We searched for the biaxial strain in the plane normal to [001] that brought the shortest interatomic distance of Ta (bcc) to 2.804 Å, within 0.001 Å, using LDA calculations in the unnamed code. The available settings were -3, -2.5, -2, -1, -0.5, 0, +0.5, +1, +1.5, +2.5 and +3 %, and no runs were made at other values.

The first run, at -3 %, gave 2.798 Å. The next setting followed from physics: stretching a crystal usually moves its atoms apart. As the value was too low, we ran -0.5 %, which gave 2.814 Å. The last two runs, joined by a straight line, pointed to about -2.06 %. The next run was therefore made at -2 %, the nearest available setting, and gave 2.804 Å. The value fell within the tolerance around the target of 2.804 Å, which ended the search.

The following table records every run, in the sequence in which it was done.

```
strain (%),shortest distance (Å)
-3,2.798
-0.5,2.814
-2,2.804
```